## Finding the biaxial strain in the (001) plane that gives Ta2Ru9W (P4/mmm) a target mean nearest-neighbour distance

At what biaxial strain in the (001) plane does the mean nearest-neighbour distance of Ta2Ru9W (P4/mmm) come to 2.6928 Å, within 0.0008 Å? To find out, we ran PBEsol calculations in VASP 6.6.1 at several settings. The calculations can only be carried out at -1, -0.5, 0, +0.5 and +1 %, so the answer has to come from among these settings.

A first run at 0 % comes out at 2.6984 Å. Our current value is too high. Physics points the way here: stretching a crystal usually moves its atoms apart. Following that, we moved to -1 % and obtained 2.6852 Å. A linear estimate based on the last two runs suggests about -0.42 %, so the next run is at -0.5 %, which comes out at 2.6923 Å. With that, the result sits within the tolerance of the target, and the search closes after three runs.